This experiment determines, with PBEsol in ABINIT 10.8.3, the pressure at which SiC (Pnnm) has a lattice parameter b within 0.0060 Å of 5.4335 Å. The available settings are limited to 0, 4, 8, 12 and 16 GPa, and each run uses one of these.

The first run is made at 0 GPa and gives 5.5462 Å. The current result is too high. It is known that pressure usually shortens the lattice parameters, so the search moves to 4 GPa, where the value is 5.5149 Å. Drawing a straight line through the two latest results puts the target near 14.4 GPa, so the next run is at 16 GPa. It gives 5.4337 Å. This is within the tolerance, and the search ends.